Which of 15 films that contain germanium has a minimum direct gap of 2.99 eV, within 0.10 eV? The minimum direct gap is calculated for one candidate at a time with PBEsol in Quantum ESPRESSO.

Earlier calculations provide the mean nearest-neighbour distance for every candidate, as shown below.

\begin{tabular}{lrrr}
\hline
candidate & crystal structure & film & mean nearest-neighbour distance (Å) \\
\hline
VGe2Sb(11-20) & R3m & 3.6 Å & 2.4093 \\
ZnGeO3(11-20) & R3c & 10.1 Å & 1.8498 \\
Cu2GeSe3(100) & Imm2 & 4.0 Å & 2.3152 \\
MgGeN2(100) & Pna2\_1 & 13.7 Å & 1.8766 \\
K2GeF6(10-10) & P-3m1 & 14.6 Å & 2.0285 \\
Na2ZnGeO4(110) & C222\_1 & 10.9 Å & 1.8979 \\
Sc2GeTe2Se2(100) & Imm2 & 5.6 Å & 2.6069 \\
Al2SiGeO7(010) & Cm & 7.9 Å & 1.7221 \\
ZnGeN2(100) & Pna2\_1 & 10.9 Å & 1.8507 \\
Al2Ga2GeO8(001) & C2/m & 7.6 Å & 1.8198 \\
GeTe(11-20) & R3m & 10.4 Å & 2.7221 \\
Ca2ZrGeB2P2(100) & – & 8 Å, Zr at the surface & 2.1787 \\
GeO2(100) & – & 11 Å, O at the surface & 1.8584 \\
TiGeO4(001) & I4\_1/a & 5.1 Å & 1.8138 \\
SiGeO4(010) & Pc & 7.1 Å & 1.6280 \\
\hline
\end{tabular}

The choice is guided by earlier results for films that contain germanium, in which the minimum direct gap is mostly smaller where the mean nearest-neighbour distance is larger.

For GeTe(11-20), the first candidate, the minimum direct gap comes out as 0.56 eV.

Too low, so the search turns to a smaller mean nearest-neighbour distance, choosing Ca2ZrGeB2P2(100) (2.1787 Å), which gives 0.29 eV.

With Ca2ZrGeB2P2(100) the result moved away from the target, so mean nearest-neighbour distance is an imperfect guide. Since the value is too low, SiGeO4(010) follows, with its smaller mean nearest-neighbour distance of 1.6280 Å. The result is 3.04 eV.

This crystal meets the criterion, and the search concludes after three runs.